Using LDA in GPAW 26.7.0, we searched among 8 crystals with the antifluorite structure for one whose Fermi velocity is 2.47 ×10⁵ m/s, allowing a deviation of 0.20 ×10⁵ m/s, and calculated the candidates one by one. Earlier calculations have already given the mean nearest-neighbour distance for every candidate, and these values are collected in the following table.

| candidate | mean nearest-neighbour distance (Å) |
|---|---|
| V2Co | 2.3496 |
| Ag2Sn | 2.7362 |
| Ga2Au | 2.6152 |
| Al2Pt | 2.5368 |
| Al2Pd | 2.5301 |
| Rh2Bi | 2.6341 |
| In2Au | 2.7936 |
| Al2Ni | 2.4160 |

For crystals with the antifluorite structure, previous results indicate that the Fermi velocity tends to be higher where the mean nearest-neighbour distance is larger, and the choice of the next candidate followed this trend.

Our starting point was Al2Ni, for which the calculation gave 9.10 ×10⁵ m/s. With the value above the target, we moved to V2Co, whose mean nearest-neighbour distance of 2.3496 Å is smaller, and found 2.35 ×10⁵ m/s. This is the crystal that was sought, so the search ended here after two runs.